Runs with PBE in Quantum ESPRESSO determine at which biaxial strain in the (110) plane the density of ScAlN2 (P4/mmm) comes to 3.99 g/cm³, within 0.01 g/cm³. Calculations are available only at -1.6, -0.8, 0, +0.8 and +1.6 %.

At −1.6 %, the first run yields 4.16 g/cm³. As the value is too high and stretching a crystal usually lowers its density, the next run uses −0.8 %. The result is 4.12 g/cm³. A straight line through the last two runs reaches the target at about +1.80 %. The nearest available setting, +1.6 %, gives 3.99 g/cm³. This is within tolerance of the target, 3.99 g/cm³, and the search ends after three runs.

Summary of all runs in order of execution:

| strain (%) | density (g/cm³) |
|---|---|
| −1.6 | 4.16 |
| −0.8 | 4.12 |
| 1.6 | 3.99 |